Using the unnamed code and r2SCAN, a series of runs was performed on Hf2TaSi2 (P4/mbm) to locate the thickness of a film with (100) faces at which its mean nearest-neighbour distance equals 2.5734 Å within 0.0002 Å. Runs can be carried out at 6.8, 10.2, 13.6 and 16.9 Å and at no other settings.

Starting at 13.6 Å, the calculation returns 2.5739 Å. The result lies too high, and one run alone does not indicate the direction of change. A second calculation at 10.2 Å yields 2.5777 Å. Since the last change was in the wrong direction, 16.9 Å is tried instead and yields 2.5734 Å. The tolerance is satisfied with this run, which concludes the search after three runs.